For ZrHf (Cmmm), the volume per atom depends on the pressure. We look for the setting that gives 21.72 Å³, within 0.05 Å³, using PBE in CP2K. Not every setting can be computed. The runs are limited to 0, 1.5, 3 and 4.5 GPa.

A first calculation at 0 GPa gives 22.72 Å³. Here the result is too high. Since pressure lowers the volume per atom, we can tell where to look rather than guess. The next run uses 3 GPa, and it yields 22.03 Å³.

Following the straight line through the last two runs leads to about 4.3 GPa. So the next run is at 4.5 GPa, which yields 21.71 Å³. At 4.5 GPa we obtain 21.71 Å³, and the target is met. In total the search took three runs.